**Finding the biaxial strain in the (010) plane at which Mn5Ir2Mo (Amm2) reaches a chosen in-plane stress**

In this exercise we ask at which biaxial strain in the (010) plane the in-plane stress of Mn5Ir2Mo (Amm2) reaches −4.686 GPa, within 0.400 GPa. We answer the question with MACE-MPA-0 calculations in MACE. For this task, the runs have been set up at -1.6, -0.8, +0.8 and +1.6 % and at no other settings.

A first run at −0.8 % gives a value of −2.177 GPa. Our current result is too high, and we know that more stretching needs more tensile stress. This tells us which side of the range to search, and the next run, with −1.6 %, gives −4.595 GPa. This result is within the tolerance, which completes the search.